Finding a crystal with a chosen band gap among crystals of space group C2

Here we search among crystals. There are 10 crystals of space group C2 to choose from. We want a band gap of 1.810 eV (within 0.200 eV). Each calculation uses VASP with MS2 and covers one candidate. A note on structures. These were relaxed with r2SCAN before the calculations here.

Below is the known mean atomic mass of each candidate.

| candidate | mean atomic mass (u) |
|---|---|
| Mg2Hg2Ge3PbAs8 | 92.14 |
| Si2SnO6 | 30.10 |
| ZrTiSi2Ge2 | 56.75 |
| Zr2HfTiSi4Ge4 | 67.64 |
| Si2GeO6 | 24.98 |
| Li4TiCO6 | 15.30 |
| Cd4GeSn3As8 | 92.36 |
| Mg2Hg2GePb3As8 | 108.96 |
| Cd2HgTeSeS | 110.67 |
| WSnO5 | 54.65 |

We can use a trend seen in crystals of space group C2. Those with a higher mean atomic mass mostly have a smaller band gap. We begin with WSnO5. Its calculated band gap is 2.495 eV. Above the target, so the next candidate should have a higher mean atomic mass. Zr2HfTiSi4Ge4, at 67.64 u, gives 0.000 eV. From a straight line through the last two results, we expect the target near a mean atomic mass of 58.22 u. Among those left, ZrTiSi2Ge2 is nearest, with 56.75 u. There we get 0.000 eV. After three runs, the search stops here. The results so far and the search rule point to a mean atomic mass between 54.65 u and 56.75 u. None of the untried candidates has a value in that range. The closest result was that of WSnO5, at 2.495 eV.